# Searching among crystals that contain scandium for a wanted effective electron mass

I tried to identify which of 9 crystals that contain scandium has an effective electron mass matching 0.427 mₑ within 0.080 mₑ. For this I ran optB86b-vdW calculations in VASP, one candidate at a time. All structures were taken from an earlier relaxation with PBE. The following table shows the band gap of the candidates, as known from earlier calculations.

```
candidate          band gap (eV)
KScZr2O6 (Pmm2)             2.97
ScTaSi2O8 (I-4m2)           3.57
ScPb2BiO6 (Imm2)            1.47
Sc4GaN5 (R-3m)              0.39
ScIn3O6 (R3)                2.03
YScSiGeO7 (P1)              4.48
Sc4GaN5 (R3m)               2.36
Sc2SiGeO7 (Cm)              4.36
Sc4InN5 (R-3m)              0.48
```

For crystals that contain scandium, earlier results suggest that the effective electron mass is mostly larger when the band gap is larger. I used this rule to pick candidates.

My first calculation was for YScSiGeO7, with a result of 0.534 mₑ.

This was too high, so I chose a crystal with a smaller band gap next: Sc2SiGeO7, whose band gap is 4.36 eV. It gave 2.286 mₑ.

The result for Sc2SiGeO7 moved away from the target, against the rule of thumb, so the band gap is clearly not all that matters. I continued the search anyway. To bring the result down, I went to ScPb2BiO6, which has a smaller band gap (1.47 eV). Its result was 0.646 mₑ.

Since the result was above the target, I moved to a smaller band gap and tried Sc4InN5 (0.48 eV), which gave 0.385 mₑ.

That meets the target of 0.427 mₑ within the tolerance, so this is the crystal I wanted, found after four runs.